Using rev-vdW-DF2 in Quantum ESPRESSO, we calculate the formation energy of 10 crystals of space group C2/m that contain nitrogen one at a time until one comes to -0.5965 eV/atom, within 0.0400 eV/atom.

The table below lists the known mean atomic mass of each candidate.

```
candidate  mean atomic mass (u)
AlB3N4                    14.43
B2AsN                     27.64
B3SbN2                    30.37
AlPN2                     21.49
B2SbN3                    30.90
InBN2                     38.41
GaB3N4                    19.77
B3PN2                     15.24
ScB3N4                    16.68
B3AsN2                    22.56
```

For crystals of space group C2/m that contain nitrogen, earlier results suggest that the formation energy is mostly higher where the mean atomic mass is higher. We let this guide the search.

For the first candidate, GaB3N4, the calculation gives -0.7387 eV/atom.

The value is too low. B3AsN2 has a higher mean atomic mass, namely 22.56 u, so it comes next, giving -0.4873 eV/atom.

From the last two results, a straight line reaches the target at a mean atomic mass of about 21.35 u. We take AlPN2 (21.49 u), the nearest remaining candidate, and get -0.6083 eV/atom.

Its value matches the target of -0.5965 eV/atom within the tolerance, so this is the crystal the search was meant to find.